TaW3Mo2 (Cm): adjusting the strain along [010] under uniaxial stress to set the density

The question is at which strain along [010] under uniaxial stress the density of TaW3Mo2 (Cm) reaches 15.99 g/cm³, within 0.01 g/cm³. I answered it with r2SCAN calculations in GPAW 26.7.0. The set of possible settings is fixed: -3, -2, -1 and 0 %.

At 0 %, the first calculation gives 15.82 g/cm³. So far the value is too low. The next setting follows from the fact that stretching a crystal usually lowers its density, which points to -2 %. Its result is 15.94 g/cm³.

From the last two runs, a linear estimate lands at about -2.8 %. At -3 %, the closest setting available, the result is 15.99 g/cm³. This is close enough to 15.99 g/cm³, and the search ends after three runs.